This entry seeks the biaxial strain in the (001) plane at which Cr3Rh (Pm-3n) has an in-plane stress of 4.859 GPa. A deviation of 0.500 GPa is accepted. The runs use r2SCAN in the unnamed code. The permitted settings are -1, -0.5, +0.5 and +1 %. Runs at other settings are not possible.

The first run, at -0.5 %, gives -2.720 GPa. It is known that more stretching needs more tensile stress. The value reached so far is too low. The next run therefore uses +1 %. Its result is 5.042 GPa. This value counts as a match for the target of 4.859 GPa. The search ends here. Interpolating between the runs gives about +0.965 % for exactly 4.859 GPa.